At what biaxial strain in the (001) plane is the density of In2AsP (Cm) equal to 5.19 g/cm³, within 0.01 g/cm³? LDA calculations in CP2K 2026.2 give the answer. Calculations can be done at -0.8, 0, +0.8 and +1.6 % and at no other setting.

The first run, at 0 %, gives 5.31 g/cm³. The value so far is too high. Since stretching a crystal usually lowers its density, the next setting is +0.8 %. It gives 5.25 g/cm³.

By a straight line through the last two points, the target lies at about +1.60 %. +1.6 % is the nearest setting and gives 5.19 g/cm³. The result lies within the tolerance, so no further run is needed.